### Searching crystals that contain gallium for a target elastic constant C13

Which of these 8 crystals that contain gallium comes to an elastic constant C13 of 116.15 GPa, within 3.00 GPa? Each is calculated in turn with PBEsol using VASP. The table lists the formation energy of every candidate, taken from earlier calculations.

```
candidate	structure	formation energy (eV/atom)
Hf2Ga	I4/mcm	-0.44
Ga3Pt2	P-3m1	-0.61
Al3GaSbAs3	R3m	-0.30
GaInS3	R32	-0.55
AlGa4Sb5	I-4m2	-0.11
Ga4SbAs3	I-42m	-0.25
Al2Ga2Sb3As	R3m	-0.14
Al2GaIn2P5	R3m	-0.36
```

The choice of candidate follows a pattern seen earlier for crystals that contain gallium. Where the formation energy is higher, the elastic constant C13 is mostly lower.

Starting with Al2GaIn2P5, we obtain an elastic constant C13 of 42.08 GPa. Since the value falls short of the target, Ga3Pt2 follows, with a lower formation energy of -0.61 eV/atom. It yields 128.29 GPa. The last two results, joined by a straight line, reach the target at a formation energy of about -0.57 eV/atom. Next comes GaInS3, the closest left at -0.55 eV/atom, which gives 54.07 GPa. No crystal meeting the condition was found in three runs. Taken together with the guiding rule, the results narrow the wanted formation energy to the interval between -0.61 eV/atom and -0.55 eV/atom. The untried candidates all lie outside it, so the search ends. The closest value obtained was 128.29 GPa, for Ga3Pt2.